Sought here is the biaxial strain in the (10-10) plane that gives V2GaC (P6_3/mmc) a density of 6.25 g/cm³ within 0.02 g/cm³. The values come from r2SCAN in the unnamed code. At settings other than -2.4, -1.2, 0, +1.2 and +2.4 %, no runs can be done.

Starting at −1.2 % yields 6.58 g/cm³. Next is +1.2 %, chosen because stretching a crystal usually lowers its density and the value so far is too high. It gives 6.36 g/cm³. From the last two results, a straight line suggests roughly +2.4 %. The nearest choice is +2.4 %, which gives 6.25 g/cm³. The target of 6.25 g/cm³ is met within the tolerance, and the search is complete after three runs.